## Worked example: which of the crystals that contain carbon has the wanted mean nearest-neighbour distance

There are 12 candidates, all of them crystals that contain carbon. We want one with a mean nearest-neighbour distance of 2.2166 Å, accurate to 0.0100 Å. The calculations use PBE, run in GPAW. We already have the mean atomic mass for each crystal. It is shown in the table.

```
candidate	mean atomic mass (u)
GeSiC2 (P4/mmm)	31.2
TiTaSiC (P4/mmm)	67.2
CaC2 (I4/mmm)	21.4
Ga4C (R-3m)	58.2
ZrSiC2 (P3m1)	35.8
ZrTi2C3 (P-3m1)	37.2
TaC (NiAs type)	96.5
TaSnPbC (Pmm2)	129.7
TiTaC (R3m)	80.3
Si8GeC (P1)	30.9
Nb3VC2 (P3m1)	58.9
TaWCN (P3m1)	97.7
```

Earlier results for crystals that contain carbon show a trend. Those with a higher mean atomic mass mostly have a larger mean nearest-neighbour distance. We use this to guide the choice. The first candidate is TiTaSiC. Its mean nearest-neighbour distance comes out as 2.3415 Å. Too high. Next comes ZrTi2C3, with a lower mean atomic mass of 37.2 u. It yields 2.2180 Å. The result agrees with the target 2.2166 Å within the tolerance. The search ends with this crystal after two runs.